Question: which of 15 crystals of space group Cmmm has a Fermi velocity of 2.14 ×10⁵ m/s, within 0.20 ×10⁵ m/s? The Fermi velocity is calculated one candidate at a time with LDA in VASP. The table lists the mean nearest-neighbour distance of each candidate, taken from earlier calculations.

| candidate | mean nearest-neighbour distance (Å) |
|---|---|
| TiTaSi2 | 2.541 |
| CoNi2Cu | 2.430 |
| TiW | 2.675 |
| Ta2SiGe | 2.568 |
| Mn3Co | 2.355 |
| Mo2SiGe | 2.510 |
| NbMo | 2.749 |
| ZrW | 2.824 |
| ZrTa | 2.874 |
| CuRh | 2.521 |
| MgW | 2.679 |
| NbW | 2.754 |
| CoCu3 | 2.398 |
| FeCo | 2.381 |
| Ni2CuRh | 2.504 |

Earlier results for crystals of space group Cmmm show that those with a larger mean nearest-neighbour distance mostly have a higher Fermi velocity. This guides the choice of the next candidate. Starting with Ta2SiGe: 7.42 ×10⁵ m/s. To bring the value down, Mn3Co is chosen for its smaller mean nearest-neighbour distance (2.355 Å). Result: 2.07 ×10⁵ m/s. The result is close enough to 2.14 ×10⁵ m/s, and the search ends with this crystal.